### Which share of Ca replaced by Pb gives CaF2 (fluorite) the wanted Debye temperature

The Debye temperature of CaF2 (fluorite) is to be brought to 273 K (tolerance 10 K) by varying the share of Ca replaced by Pb. Each run uses r2SCAN in VASP. Runs can be set up at 0, 25, 50, 75 and 100 %. Intermediate settings are not possible.

First run at 50 %: 319 K. The value is above the target, and the direction is not yet known. Second run at 25 % gives 391 K. Straight-line estimate: 66 %. Next run at the nearest available setting, 75 %. Result 268 K. That meets the target 273 K within tolerance. Search stopped after three runs.